Our target is a density of 6.74 g/cm³ for LaAlO3 (R-3c), with a tolerance of 0.02 g/cm³. The quantity to vary is the pressure. Calculations are done with MACE-MPA-0 in MACE. The allowed settings are 0, 3, 6 and 12 GPa, and no others.

The first run is at 0 GPa. It gives 6.36 g/cm³. The value so far is too low. We know that pressure raises the density. This tells us which side to search. The next setting is 3 GPa, and it gives 6.46 g/cm³.

A straight line through the last two runs reaches the target at about 11.4 GPa. The nearest available setting is 12 GPa. It gives 6.73 g/cm³. The result agrees with the target 6.74 g/cm³ within the tolerance. We stop after three runs.

The table that follows repeats each run described above. The runs are given in the order in which they were made.

```
pressure (GPa)  density (g/cm³)
0                          6.36
3                          6.46
12                         6.73
```